**Crystals of space group Cmm2 with a target maximum atomic spin moment: a computational search**

To identify which of 8 crystals of space group Cmm2 has a maximum atomic spin moment of 2.619 μB within 0.200 μB, we compute the maximum atomic spin moment of individual candidates sequentially with r2SCAN in the unnamed plane-wave code.

For each candidate, the mean nearest-neighbour distance has been determined in earlier calculations. These values are collected below.

<table>
<tr><th>candidate</th><th>mean nearest-neighbour distance (Å)</th></tr>
<tr><td>KEuAg5Pd5</td><td>2.8179</td></tr>
<tr><td>MnCu3Se2S2</td><td>2.2611</td></tr>
<tr><td>FeCu3Se2S2</td><td>2.2792</td></tr>
<tr><td>Fe4Ni7Pt5</td><td>2.5457</td></tr>
<tr><td>KEuCu5Pd5</td><td>2.6054</td></tr>
<tr><td>Mn4Ni7Pt5</td><td>2.5697</td></tr>
<tr><td>TiNb2VO8</td><td>1.9665</td></tr>
<tr><td>Nb2VWO8</td><td>1.9658</td></tr>
</table>

For crystals of space group Cmm2, prior data suggest that the mean nearest-neighbour distance and the maximum atomic spin moment rise together: a larger mean nearest-neighbour distance mostly coincides with a larger maximum atomic spin moment. This relation is used to guide the search. We begin with Mn4Ni7Pt5, for which the maximum atomic spin moment comes out as 3.804 μB. The value lies above the target. The next candidate, FeCu3Se2S2, has a smaller mean nearest-neighbour distance of 2.2792 Å and gives 3.031 μB. With the result too high, MnCu3Se2S2 is selected for its smaller mean nearest-neighbour distance (2.2611 Å). Its calculated value is 2.737 μB. This crystal is therefore the one sought, and the search ends after three runs.